Among 11 crystals that contain nickel, is there one whose maximum zone-centre phonon frequency without LO shift comes to 289.1 cm⁻¹, within 4.0 cm⁻¹? The maximum zone-centre phonon frequency without LO shift of each candidate is worked out in turn, using PBEsol in VASP.

Here are the candidates alongside their mean nearest-neighbour distance, as found in earlier calculations.

```
candidate    structure  mean nearest-neighbour distance (Å)
FeNiPdRh          Pmmm                               2.5797
NiAg2Sn         P4/nmm                               2.6917
Ni2Pt           I4/mmm                               2.4912
NiHg         CsCl type                               2.6831
Co2NiMo2Si4       P3m1                               2.3135
FeNiPd2         P4/mmm                               2.6188
NiW               Pmma                               2.5863
InNi3Bi          P-6m2                               2.5066
HfNi2Sn        Heusler                               2.6817
FeNi2             Pmmm                               2.4518
NiPt2Re         P4/mmm                               2.6827
```

The choice is guided by what earlier results show for crystals that contain nickel: those with a larger mean nearest-neighbour distance mostly have a lower maximum zone-centre phonon frequency without LO shift.

Beginning with NiW, we obtain a maximum zone-centre phonon frequency without LO shift of 252.0 cm⁻¹. To bring the value up, the next choice has a smaller mean nearest-neighbour distance: InNi3Bi, at 2.5066 Å, giving 253.5 cm⁻¹. The last result is too low. Going to a smaller mean nearest-neighbour distance means FeNi2, with 2.4518 Å, and its result is 290.8 cm⁻¹. That settles it: this is the crystal that meets the target of 289.1 cm⁻¹.